**Locating a crystal with a given density among crystals of space group C2**

Among 11 crystals of space group C2, the one with a density of 8.18 g/cm³, within 0.20 g/cm³, is sought. The density is calculated for one candidate at a time, with PBE in Quantum ESPRESSO 7.5. The mean atomic mass of each candidate is available beforehand. It is shown here.

\begin{tabular}{lr}
\hline
candidate & mean atomic mass (u) \\
\hline
Cs2BiPO4 & 71.2 \\
Au4Br2N3Cl & 102.5 \\
Cs2BiSbO4 & 82.6 \\
YScTa2O8 & 52.0 \\
Ag4SiCO6 & 47.3 \\
Al7As4P3 & 41.5 \\
Mg2WMoO8 & 38.0 \\
Cs2BiAsO4 & 76.7 \\
ZrSiO4 & 30.6 \\
TiGe2O6 & 32.1 \\
Ti3Se2O4 & 40.6 \\
\hline
\end{tabular}

Among crystals of space group C2, a higher mean atomic mass has mostly been found together with a higher density. The choice of candidates is guided by this. For Cs2BiAsO4, taken first, a density of 5.17 g/cm³ is found. Too low a value is found. Next comes Au4Br2N3Cl, whose mean atomic mass is higher, at 102.5 u. The result is 8.18 g/cm³. This is the crystal that was looked for, and the search ends.